Selecting from crystals that contain oxygen by band gap

The aim is to find which of 10 crystals that contain oxygen has a band gap of 1.908 eV, to within 0.100 eV. The band gap is calculated for one candidate at a time with PBE+D3(BJ) in VASP 6.6.1. The geometries come from an earlier relaxation with PBEsol. The table below gives the known mean atomic mass of every candidate.

| candidate | structure | mean atomic mass (u) |
|---|---|---|
| Si3GeO8 | C2/m | 23.7 |
| ZnHgSeSO8 | Pm | 42.1 |
| SnO2 | P3_221 | 50.2 |
| CsSeO4 | I4_1/amd | 46.0 |
| AlGaO3 | Cm | 28.9 |
| InCuO2 | R-3m | 52.6 |
| BaSn2PbO6 | Amm2 | 67.8 |
| ZnHgSe2O8 | Pm | 46.0 |
| AgAuO | Cmme | 106.9 |
| AlInO3 | C2/m | 38.0 |

Candidates are picked using a trend seen in earlier results for crystals that contain oxygen, where a higher mean atomic mass mostly goes with a smaller band gap.

First, CsSeO4 is calculated: 0.000 eV.

This is too low, so a crystal with a lower mean atomic mass is tried next: Si3GeO8, whose mean atomic mass is 23.7 u. It gives 3.909 eV.

The last two results, joined by a straight line, reach the target at a mean atomic mass of approximately 35.1 u. The next candidate is therefore AlInO3 (38.0 u), giving 2.629 eV.

The result exceeds the target, so a crystal with a higher mean atomic mass is needed. ZnHgSeSO8, with 42.1 u, gives 1.859 eV.

The search is complete after four runs, as this is the crystal sought.